**Pressure as a handle on the mean nearest-neighbour distance of AlIn7As6P2 (Pm)**

At which pressure does the mean nearest-neighbour distance of AlIn7As6P2 (Pm) come to 2.51 Å, within 0.01 Å? Calculations with PET-OMat-S in UPET answer this. The settings that can be run are 0, 2, 4 and 6 GPa, and nothing in between.

Starting at 0 GPa, the result is 2.59 Å. So far the result is too high, and it is known that pressure usually brings the atoms closer together. The search therefore continues with 4 GPa and obtains 2.53 Å. Next, a linear estimate from the last two runs gives about 5.3 GPa, so the run is made at 6 GPa. It gives 2.51 Å. That is close enough to 2.51 Å to lie within the tolerance, so the search stops after three runs.